My question here is which of 9 crystals that contain selenium reaches a longitudinal speed of sound of 3.914 km/s, with a tolerance of 0.040 km/s. I answered it by calculating candidates one after another with r2SCAN in VASP 6.6.1. For each candidate the mean atomic mass is already known. It is listed in the following table.

<table>
<tr><th>candidate</th><th>structure</th><th>mean atomic mass (u)</th></tr>
<tr><td>ZrSiSe</td><td>P4/nmm</td><td>66</td></tr>
<tr><td>Pb4Te3Se</td><td>Pmmm</td><td>161</td></tr>
<tr><td>PdSe</td><td>P4_2/mmc</td><td>93</td></tr>
<tr><td>TaSe4</td><td>P4/mcc</td><td>99</td></tr>
<tr><td>PdPt3Te5Se3</td><td>R3</td><td>131</td></tr>
<tr><td>K8SeS3</td><td>Pm-3m</td><td>41</td></tr>
<tr><td>MgCdSeS</td><td>Pmm2</td><td>62</td></tr>
<tr><td>MgHg3Se2S2</td><td>R3m</td><td>106</td></tr>
<tr><td>AlCd2CuSe4</td><td>I-4</td><td>79</td></tr>
</table>

In earlier results for crystals that contain selenium, the mean atomic mass and the longitudinal speed of sound have mostly moved in opposite directions, a higher mean atomic mass going with a lower longitudinal speed of sound. I follow this trend in picking the next candidate.

The search starts with K8SeS3. Its longitudinal speed of sound is 4.085 km/s.

As the value is too high, I went on to ZrSiSe, whose mean atomic mass of 66 u is higher. The calculation gives 5.178 km/s.

The result for ZrSiSe moved away from the target, contrary to the rule of thumb, so the mean atomic mass is evidently not all that matters. I continue the search nonetheless. Since the value exceeds the target, the next candidate should have a higher mean atomic mass. I chose PdPt3Te5Se3 (131 u) and obtained 3.753 km/s.

The result is below the target. Moving to a lower mean atomic mass, I took TaSe4, at 99 u, which gives 3.887 km/s.

This is the crystal I was looking for, so the search ends here, after four runs.